### Tuning the Young's modulus of Ac (fcc) by share of Ac replaced by La

This search determines the share of Ac replaced by La that brings the Young's modulus of Ac (fcc) to 24.58 GPa, within 0.80 GPa. Calculations use PET-OMat-S and are performed in UPET 0.3.1. Runs are available only at the following settings: 0, 25, 50, 75 and 100 %.

The initial calculation at 50 % yields 26.19 GPa. Since the value exceeds the target and a single point gives no slope, a run at 75 % follows. Result: 26.28 GPa. The value moved away from the target, so the setting is changed to the other side, 25 %. Result: 22.30 GPa. The search ends without a setting that satisfies the tolerance. Adjacent settings 25 % and 50 % bracket the target of 24.58 GPa, but both miss it by more than the tolerance. 50 % comes closest, with 26.19 GPa. By linear interpolation, the target would be reached at about 40 %.